For NaCoO2 (R-3m), the pressure is sought at which the lattice parameter c equals 15.1492 Å within a tolerance of 0.0200 Å. The calculations are done with PBEsol in VASP 6.6.1. Calculations can be carried out only at the following settings: 0, 2.5, 5, 7.5 and 10 GPa.

A first run is made at 2.5 GPa. It gives 15.2637 Å. The result so far is too high, and since pressure usually shortens the lattice parameters, the setting 7.5 GPa is the appropriate next step. It gives 15.0552 Å.

A linear estimate from the last two results places the target at about 5.2 GPa. The closest setting available, 5 GPa, gives 15.1557 Å. This lies within the tolerance of the target value, and no further runs are needed.

All of the runs discussed above appear in the following table, in chronological order.

\begin{tabular}{lr}
\hline
pressure (GPa) & c (Å) \\
\hline
2.5 & 15.2637 \\
7.5 & 15.0552 \\
5 & 15.1557 \\
\hline
\end{tabular}